We want the biaxial strain in the (001) plane at which C (diamond) has a density of 3.36 g/cm³, to within 0.01 g/cm³, and we find it with r2SCAN+D3(BJ)-ATM calculations in the unnamed code. Runs are possible at -1.5, 0, +1.5 and +3 %, and at no other settings.

The first run, at -1.5 %, gives 3.65 g/cm³. Physics gives a clear hint here, since stretching a crystal usually lowers its density. As the value so far is too high, the next step is 0 %, which yields 3.55 g/cm³. A straight line through the last two runs reaches the target at about +2.8 %. The nearest available setting is +3 %, which gives 3.37 g/cm³. That is close enough, and the search ends.

All of the runs mentioned so far are collected below, in the order they were done.

```
strain (%)  density (g/cm³)
-1.5                   3.65
0                      3.55
3                      3.37
```